Finding a crystal with a chosen minimum direct gap among crystals of space group Imm2

Question: which of 10 crystals of space group Imm2 reaches a minimum direct gap of 0.6 eV, within 0.1 eV? I answer it one calculation at a time, with r2SCAN in the unnamed plane-wave code.

Known volumes per atom of the candidates, from earlier calculations:

| candidate | volume per atom (Å³) |
|---|---|
| AlIn2As3 | 26.428 |
| La2Sc2Ga2InN7 | 13.130 |
| Al2Ga2InP5 | 21.396 |
| Mg2Zn2CdSe5 | 25.289 |
| Mg2CdWO6 | 14.898 |
| ZnCdHgTe3 | 32.981 |
| In3AsP2 | 26.633 |
| BeHg2S3 | 21.397 |
| Al5Sb3As2 | 26.664 |
| Al2Ga3As5 | 22.808 |

Earlier results for crystals of space group Imm2 show that those with a larger volume per atom mostly have a smaller minimum direct gap. I use this to choose candidates.

The first calculation, for Mg2CdWO6, gives 2.2 eV. That is above the target. Next is ZnCdHgTe3, with a larger volume per atom of 32.981 Å³. Result: 0.6 eV. This crystal fits, which ends the search.